# Selection by heat capacity at 300 K within a set of crystals that contain sulfur

Among 14 crystals that contain sulfur, the crystal with a heat capacity at 300 K of 22.36 J/(K·mol of atoms), within 0.10 J/(K·mol of atoms), was searched for by calculating candidates individually with PET-OMAD-S in UPET.

Earlier calculations provide the mean nearest-neighbour distance of each candidate. These are collected in the following table.

| candidate | mean nearest-neighbour distance (Å) |
|---|---|
| Cd2SeS (P3m1) | 2.55 |
| Cd4TeS3 (P-43m) | 2.57 |
| K4SeS (P4/mmm) | 3.22 |
| NaInS2 (R-3m) | 2.70 |
| Cu2HgSiS4 (I-42m) | 2.23 |
| Na3ScIn2S6 (C2/m) | 2.67 |
| Ba2SeS (P4/mmm) | 3.23 |
| Na2In2SeS3 (Cm) | 2.70 |
| BaS (rock salt) | 3.17 |
| HfGeS (P4/nmm) | 2.62 |
| MgCd2TeS2 (P3m1) | 2.56 |
| BeHgS2 (R3m) | 2.19 |
| MgS (wurtzite) | 2.44 |
| Cd4SeS3 (Cm) | 2.54 |

The selection relied on a trend seen in earlier results for crystals that contain sulfur, in which a larger mean nearest-neighbour distance usually accompanies a higher heat capacity at 300 K. For the first candidate, Na2In2SeS3, the calculation gave 24.33 J/(K·mol of atoms). The result lies above the target. The next candidate, BeHgS2, has a smaller mean nearest-neighbour distance (2.19 Å) and gave 21.59 J/(K·mol of atoms). Linear estimation from the two most recent results points to a mean nearest-neighbour distance of about 2.33 Å. Among the remaining crystals, Cu2HgSiS4, with 2.23 Å, is closest and gave 22.32 J/(K·mol of atoms). As the value lies within the tolerance, this is the crystal sought, found after three runs.